**Finding a crystal with a specified minimum direct gap among crystals that contain sodium**

The search is for a crystal among 12 crystals that contain sodium whose minimum direct gap is 4.469 eV within 0.100 eV. Calculations with PBE in SIESTA are done for one candidate at a time. The crystal structures had been relaxed beforehand with r2SCAN, a different method from the one used here.

The following table lists the mean atomic mass of the candidates, which is known beforehand.

| candidate | mean atomic mass (u) |
|---|---|
| Na2ScPCO7 (P2_1/m) | 20 |
| K5NaSe3 (P-62m) | 51 |
| NaLaW2O8 (I-4) | 55 |
| NaLuS2 (R-3m) | 66 |
| Na2PtC2 (P-3m1) | 53 |
| NaLaZr2O6 (Amm2) | 44 |
| Na3TaO8 (I-42m) | 31 |
| BaNaTiBiO6 (F-43m) | 51 |
| NaMnBi (P4/nmm) | 96 |
| NaPb2BiO6 (P4mm) | 74 |
| NaSn2BiO6 (P4mm) | 57 |
| Na2La2Si3O10 (I4/mmm) | 33 |

The choice was guided by a trend seen in earlier results for crystals that contain sodium: a higher mean atomic mass mostly comes with a smaller minimum direct gap.

1. The search begins with NaMnBi. Its minimum direct gap comes out as 0.594 eV.
2. As the result is below the target, NaLaZr2O6 was chosen next for its lower mean atomic mass (44 u). This gives 3.628 eV.
3. From a straight line through the two most recent results, a mean atomic mass of about 30 u is expected to meet the target. Na3TaO8, with 31 u, is nearest among those left and yields 2.718 eV.
4. Contrary to the rule of thumb, Na3TaO8 moved the result away from the target. Mean atomic mass alone does not decide the outcome, and the search goes on. To bring the result up, Na2ScPCO7 was tried, having a lower mean atomic mass of 20 u. It gives 4.407 eV.

This crystal is thus the one that was sought, found after four runs.